### Finding a crystal with a given effective electron mass among crystals of four elements

We have 13 crystals of four elements and want the one with an effective electron mass of 0.37 mₑ, allowing 0.05 mₑ. The effective electron mass is calculated with PBE in VASP for one candidate at a time.

From earlier calculations we already know the band gap of every candidate. Here they are:

| candidate | structure | band gap (eV) |
|---|---|---|
| MgCd2HgSe4 | Pmm2 | 0.5 |
| AlGa2In3P6 | P31m | 0.8 |
| TiSiSnO6 | P1 | 3.4 |
| LaScTa2O8 | I-4 | 3.8 |
| NaLaSn2O6 | P4/mmm | 1.3 |
| Sr3Ti2SnO9 | P4/mmm | 1.8 |
| ScAl3In4N8 | Cm | 1.0 |
| KZn4PO3 | P-6m2 | 0.5 |
| YInSi2O7 | C2 | 3.5 |
| In2GeSnO7 | Cm | 1.5 |
| Mg4Zn4Te7Se | Pm | 1.1 |
| BaCd2AsP | P4mm | 0.3 |
| BaHf2PbO6 | Amm2 | 3.6 |

To choose the next candidate, we use a trend seen in earlier results for crystals of four elements: those with a larger band gap mostly have a larger effective electron mass. The first candidate is NaLaSn2O6, and its effective electron mass comes out as 0.20 mₑ. Since we are below the target, we move to a larger band gap and try In2GeSnO7, with a band gap of 1.5 eV. This gives 0.21 mₑ. The result is below the target. We therefore pick a crystal with a larger band gap, Sr3Ti2SnO9 (1.8 eV), and get 0.64 mₑ. The search ends here without a hit. The rule that guided it, combined with what we computed, points to a band gap somewhere from 1.5 eV to 1.8 eV. There is no untried candidate in that interval, so we stop. For the record, the closest result was the one for In2GeSnO7, at 0.21 mₑ.